Starting from 12 crystals of space group Cm, candidates were calculated one by one with LDA in the unnamed plane-wave code to find one with a band gap of 0.96 eV, within 0.10 eV. Earlier calculations had already given the volume per atom for every candidate, as shown in the following table.

```
candidate  volume per atom (Å³)
Al3InN4                    11.3
ScAl3N4                    11.1
Ga3AlN4                    10.8
YAl7N8                     11.0
Ga2AsN                     15.8
GaInP2                     22.0
Zn7BeO8                    10.6
GaAlN2                     10.6
ScGa7N8                    11.4
C                           5.5
Al3InSb4                   29.6
BN                          8.6
```

The choice of the next candidate was guided by earlier results for crystals of space group Cm: in these, a larger volume per atom was mostly found together with a smaller band gap.

The search started from YAl7N8, which gave 3.36 eV. The result was above the target, and the next candidate was chosen with a larger volume per atom. This was Al3InSb4 (29.6 Å³), which gave 0.90 eV. The search ended here, since this crystal was the one being looked for.